I search 16 crystals of four elements for a bulk modulus of 49.18 GPa, allowing 6.00 GPa. One candidate at a time, I compute the bulk modulus with PET-OMat-S in UPET.

Earlier calculations give the mean nearest-neighbour distance of each candidate, as listed below.

```
candidate     structure  mean nearest-neighbour distance (Å)
Ti4CoNiCu2         P4mm                               2.5432
Ca2MgHgPd          Imm2                               2.9383
Nb4Co4SiGe3       P-43m                               2.4599
Si3GeSnC             P1                               2.0615
MgHfCu2O4         P-6m2                               2.0596
AlInCdO4            R3m                               2.0167
HfVCo4Si4          Cmmm                               2.3417
Al3Ga2Sb2As3        R3m                               2.5380
GaIn5Sb5As           Cm                               2.7672
Fe2Co2NiPd         P3m1                               2.4871
AlIn4As4P          Imm2                               2.5723
PdPtSiGe             Pm                               2.4823
ScGaCu2Se4          I-4                               2.4636
HfMn3Fe3Si6          P2                               2.4206
Na4NiPdAs4         C2/m                               2.6763
TiFePdSi2         I-4m2                               2.4197
```

In earlier results for crystals of four elements, the bulk modulus is mostly lower when the mean nearest-neighbour distance is larger. This tells me which candidate to try. The first candidate is PdPtSiGe. Its bulk modulus is 142.52 GPa. The value is too high, so the next candidate is Ca2MgHgPd, with a larger mean nearest-neighbour distance of 2.9383 Å. It yields 42.40 GPa. Since that falls short, I pick GaIn5Sb5As, with the smaller mean nearest-neighbour distance of 2.7672 Å. Its result is 38.53 GPa. Contrary to the rule of thumb, GaIn5Sb5As brings me further from the target. I note that the mean nearest-neighbour distance is not all that counts and carry on. To bring the value up I need a smaller mean nearest-neighbour distance, so I calculate Na4NiPdAs4 (2.6763 Å) and find 28.19 GPa. This is against the rule of thumb: Na4NiPdAs4 lies further from the target. Other factors besides the mean nearest-neighbour distance matter, so I keep searching. To bring the value up I need a smaller mean nearest-neighbour distance, so I calculate AlIn4As4P (2.5723 Å) and find 53.26 GPa. The result is within the tolerance, so this is the crystal I wanted.